Protocol: finding a chosen Fermi velocity within a set of crystals of space group P4/mmm

The Fermi velocity is to be calculated with WC in Elk 10.4.9, one crystal at a time, until one of 12 crystals of space group P4/mmm is found with a value of 8.95 ×10⁵ m/s, within 0.20 ×10⁵ m/s. Structural relaxation was not part of these runs. It had been done before, with r2SCAN. The table gives the known mean atomic mass of all candidates.

```
candidate  mean atomic mass (u)
TaNbC2                     74.5
Ti2NiMo                    62.6
LaInN2                     70.4
CaPbBi2                   166.3
HfW                       181.2
TaPd                      143.7
Ti2GaMo                    65.4
Ti2CuMo                    63.8
Hg2Pt                     198.8
Ga2TeS                     74.8
TaRh                      141.9
TaPt                      188.0
```

Among crystals of space group P4/mmm, a higher mean atomic mass has mostly gone together with a higher Fermi velocity in earlier results. The search uses this as a guide. We start with TaPd. Its Fermi velocity comes out as 5.11 ×10⁵ m/s. The value is too low, so the search turns to a higher mean atomic mass: Hg2Pt, at 198.8 u, gives 9.03 ×10⁵ m/s. This crystal is the one that was looked for, so the search ends here.